**Control of the volume per atom of PdTeSe (P3m1) by biaxial strain in the (11-20) plane**

The target is a volume per atom of 21.762 Å³ ± 0.040 Å³ for PdTeSe (P3m1). The required biaxial strain in the (11-20) plane is found from PBE+D3(BJ) runs in VASP. Calculations are available only at -2, -1, 0, +1 and +2 %.

We begin at 0 % and obtain 21.549 Å³.

The value is too low. Since stretching a crystal usually gives it more volume, the next setting is +1 %, which gives 21.760 Å³.

This is within tolerance, and the search ends.